Selecting a crystal from crystals of space group P3m1 that contain carbon by its density

To find which of 13 crystals of space group P3m1 that contain carbon reaches a density of 4.968 g/cm³ within 0.200 g/cm³, the candidates are calculated in turn with PBEsol in VASP 6.6.1.

For all candidates, the mean atomic mass is available before the search begins. The values are as follows.

| candidate | mean atomic mass (u) |
|---|---|
| TaSi3C4 | 39 |
| GeSnPb7C7 | 108 |
| Nb6WC2O5 | 60 |
| HfNb5CN5 | 60 |
| TaVC | 81 |
| Si2PbC3 | 50 |
| Hf2NbSiC4 | 66 |
| SiGe2C3 | 35 |
| TaNbC | 95 |
| GePbC | 97 |
| Ti3V3Si2C4 | 33 |
| TiMoCN | 42 |
| SiSn2C5 | 41 |

Previous results for crystals of space group P3m1 that contain carbon point to a common trend, in which candidates with a higher mean atomic mass mostly have a higher density. This trend is used to pick the next candidate.

The search begins with TaNbC, which gives 11.536 g/cm³. To bring the value down, the next candidate should have a lower mean atomic mass. The choice is Ti3V3Si2C4, at 33 u, which gives 5.057 g/cm³. This value matches 4.968 g/cm³ within the tolerance, so this crystal is the one that was looked for.